## Crystals of space group Immm screened for Fermi velocity

Among 12 crystals of space group Immm, one with a Fermi velocity of 7.675 ×10⁵ m/s (tolerance 0.200 ×10⁵ m/s) is sought. Each candidate is calculated in turn at the PBEsol level in VASP 6.6.1.

Values of mean nearest-neighbour distance for each candidate, from earlier calculations, are listed below.

```
candidate  mean nearest-neighbour distance (Å)
CoIr2                                   2.5885
Ni2Au                                   2.5243
ReW3                                    2.7038
Pt2Mo                                   2.7153
TaMo3                                   2.7219
Ag2Mo                                   2.6653
Co2Pd                                   2.4861
PtRu2                                   2.6382
Ni2Pt                                   2.5373
NiAg2                                   2.6871
Pt2W                                    2.7185
GaSb                                    2.8347
```

Earlier results for crystals of space group Immm show that those with a larger mean nearest-neighbour distance mostly have a higher Fermi velocity. This guides the choice of candidates.

The search starts with Ni2Pt, which gives 2.684 ×10⁵ m/s. Too low. Moving to a larger mean nearest-neighbour distance, the next run is TaMo3 (mean nearest-neighbour distance 2.7219 Å), with a result of 7.590 ×10⁵ m/s. The target is reached with TaMo3 (7.590 ×10⁵ m/s), after two runs.